Among 12 films with (100) faces, the task is to identify a crystal whose ionisation energy equals 6.259 eV within 0.100 eV. Each candidate in turn is calculated with HSE06@PBE in GPAW 26.7.0. Before these calculations, the structures were relaxed with a different method, r2SCAN.

The band gap of each candidate, known from earlier calculations, is listed in the table below.

```
candidate	crystal structure	film	band gap (eV)
GaAlAs2(100)	Pmn2_1	6.1 Å	0.9
CdBiS2Br(100)	C2/m	6.6 Å	1.8
Si3Sn(100)	P2/m	22.8 Å, H-capped	0.9
Cd3Se2S(100)	Imm2	6.5 Å	2.4
Al4GaP5(100)	Imm2	7.8 Å	2.2
AlGa2Sb2As(100)	Imm2	4.3 Å	1.4
InTlS2(100)	I4/mcm	15.5 Å	1.6
ZrO2(100)	P4_2/nmc	3.6 Å	5.4
SrHBr(100)	P4/nmm	6.3 Å	4.7
CaLaAlO4(100)	I4mm	5.6 Å	3.4
CO2(100)	P4_12_12	8.1 Å	6.9
NaSbO3(100)	Pnma	11.0 Å	2.5
```

Earlier results suggest a useful rule for films with (100) faces: where the band gap is larger, the ionisation energy is mostly higher as well. The search followed this rule in choosing candidates. The first candidate is AlGa2Sb2As(100), and its ionisation energy comes out as 5.235 eV. Since the result lies below the target, the next candidate should have a larger band gap. This is Cd3Se2S(100), with 2.4 eV, and its calculation gives 6.298 eV. This crystal is therefore the one that was sought, found after two runs.